Goal: one of 11 crystals that contain indium with a formation energy of -2.85 eV/atom, within 0.05 eV/atom. Candidates are calculated singly with r2SCAN in the unnamed code. The table gives the volume per atom of each candidate, taken from earlier calculations.

| candidate | structure | volume per atom (Å³) |
|---|---|---|
| Ga3In2N5 | R3m | 13.0 |
| Al2GaInN4 | P3m1 | 11.9 |
| Ta3In5 | Im-3m | 20.1 |
| In2Au | antifluorite | 23.6 |
| In5Sb2AsP2 | R3m | 30.0 |
| InCu2BS4 | I-4 | 17.5 |
| Zr3HfIn6Au6 | I-42m | 20.0 |
| AlGa6In5Sb9As3 | Cm | 29.8 |
| In2CN | R-3m | 13.2 |
| Sc2GaInO6 | R3 | 11.4 |
| Ga2In2Sb3As | R3m | 30.5 |

In earlier results for crystals that contain indium, the formation energy was mostly higher when the volume per atom was larger. This guides the search. The search begins with AlGa6In5Sb9As3. Its formation energy is -0.27 eV/atom. The result is above the target. Next is Sc2GaInO6, with a smaller volume per atom of 11.4 Å³, which gives -2.86 eV/atom. This is the crystal I was looking for, so the search ends here.